### Finding the share of Cs replaced by K that gives Cs3ScV2O8 (P-3m1) a chosen density

What share of Cs replaced by K gives Cs3ScV2O8 (P-3m1) a density of 4.3 g/cm³, within 0.1 g/cm³? PBE calculations in VASP 6.6.1 provide the answer. The choice is limited to 0, 33.3, 66.7 and 100 %, since runs are possible only there.

A first run at 33.3 % yields 3.8 g/cm³.

A second run is needed to find the direction, as the value is too low. At 0 % it gives 4.3 g/cm³.

The result is within the tolerance, and no further run is needed.